### Picking a crystal with a given mean nearest-neighbour distance from crystals of space group C2/m

We are looking for a crystal among 9 crystals of space group C2/m with a mean nearest-neighbour distance of 2.533 Å, give or take 0.020 Å. Each candidate is calculated in turn with PBEsol in VASP.

Known mean atomic mass of the candidates:

\begin{tabular}{lr}
\hline
candidate & mean atomic mass (u) \\
\hline
Ni4WMo & 85.8 \\
InAlN2 & 42.5 \\
InCo2CuO4 & 45.0 \\
HfTi2N3 & 52.7 \\
LiScZr2O6 & 33.0 \\
Mg4HfSnO8 & 37.3 \\
TaNbAl6 & 54.5 \\
Sr2CaTeO6 & 43.9 \\
Cu2P2Se7 & 67.4 \\
\hline
\end{tabular}

The choice is guided by a trend seen in earlier results for crystals of space group C2/m: the ones with a higher mean atomic mass mostly have a larger mean nearest-neighbour distance.

The first candidate, Sr2CaTeO6, gives 2.083 Å. That is too low, so we pick a crystal with a higher mean atomic mass next: Cu2P2Se7, whose mean atomic mass is 67.4 u. It gives 2.293 Å. Too low, so the next candidate should have a higher mean atomic mass. We take Ni4WMo (85.8 u) and get 2.522 Å. This is close enough to the target of 2.533 Å, so the search ends with this crystal after three runs.